For ZrB2 (P6/mmm), the pressure is varied until the calculated bulk modulus equals 260 GPa within 2 GPa. All runs use PBEsol in Quantum ESPRESSO. Calculations are available only at the following settings: 0, 2.5, 5, 7.5 and 10 GPa.

The first run, at 0 GPa, gives 250 GPa. The opening run was placed at the end of the range and returned a value below the target. This leaves candidate settings on one side only. The run at 5 GPa follows and yields 270 GPa.

The linear estimate based on the last two runs is approximately 2.5 GPa. The closest setting that can be used is 2.5 GPa, and it yields 260 GPa. This satisfies the tolerance, and the search is concluded.